Locating the biaxial strain in the (110) plane at which CdZnS2 (P-4m2) reached the desired band gap

The question was at which biaxial strain in the (110) plane the band gap of CdZnS2 (P-4m2) would reach 2.158 eV, within 0.004 eV. Calculations with G0W0@PBE in VASP 6.6.1 were used to answer it. The calculations started from structures that had already been relaxed with PBE. No settings other than -1, -0.5, 0, +0.5 and +1 % could be used for the runs.

A first run was made at 0 %. It gave 2.198 eV. As the result lay above the target and the direction was not yet known, a second run was made at -0.5 %. This gave 2.200 eV. The last step had gone the wrong way, so the next run was made on the other side, at +1 %. It gave 2.119 eV. A straight line through the two most recent runs met the target at roughly +0.28 %. Since +0.5 % was the nearest available setting, it was taken next. It gave 2.158 eV. This result met the target of 2.158 eV within the tolerance, which ended the search after four runs.